## Screening crystals of space group P6_3/mmc by static permittivity

Among 16 crystals of space group P6_3/mmc, I want one whose static permittivity is 7.85, within 0.30. I run PBE in Quantum ESPRESSO, one candidate after another.

Known minimum direct gaps of the candidates, from earlier calculations:

\begin{tabular}{lr}
\hline
candidate & minimum direct gap (eV) \\
\hline
YCuO2 & 2.7 \\
LiO & 2.1 \\
WN2 & 1.7 \\
CuScO2 & 2.3 \\
CaS & 3.1 \\
LiNbO2 & 1.6 \\
RbF & 4.9 \\
ScTlS2 & 1.7 \\
Li3P & 2.1 \\
Li3Sb & 1.8 \\
LiAgF2 & 2.0 \\
Li3As & 1.8 \\
LiNbS2 & 1.6 \\
YAuO2 & 2.8 \\
YAgO2 & 2.7 \\
AlInO3 & 2.5 \\
\hline
\end{tabular}

Among crystals of space group P6_3/mmc, a larger minimum direct gap has mostly gone with a lower static permittivity in earlier results. This guides my choice.

Starting with LiO: 10.37. Too high. Moving to a larger minimum direct gap, the next choice is AlInO3 (2.5 eV), which yields 10.97. Against expectation, AlInO3 ends up further from the target. Other things besides the minimum direct gap matter. I carry on. A result that high called for a larger minimum direct gap. The next candidate, CaS, with a minimum direct gap of 3.1 eV, gave 8.02. So this is the one, and I stop here.